For YB2 (P6/mmm), the product of resistivity and mean free path should be 11.63 ×10⁻¹⁶ Ω m², within 0.02 ×10⁻¹⁶ Ω m². Which strain along [11-20] under uniaxial stress gives this? PBEsol calculations in VASP 6.6.1 are used to find out. Runs are possible only at -1, 0, +1 and +2 %.

The first run is at 0 %. It gives 11.17 ×10⁻¹⁶ Ω m². The result is too low. To find which way to go, the next run is at -1 %. It gives 11.14 ×10⁻¹⁶ Ω m². The last step made things worse. So the next setting is +1 %, on the opposite side. There we get 11.46 ×10⁻¹⁶ Ω m². Draw a straight line through the last two results. It meets the target near +2.1 %. So the next run is at +2 %, which gives 11.62 ×10⁻¹⁶ Ω m². This meets the target. At +2 % the value is 11.62 ×10⁻¹⁶ Ω m².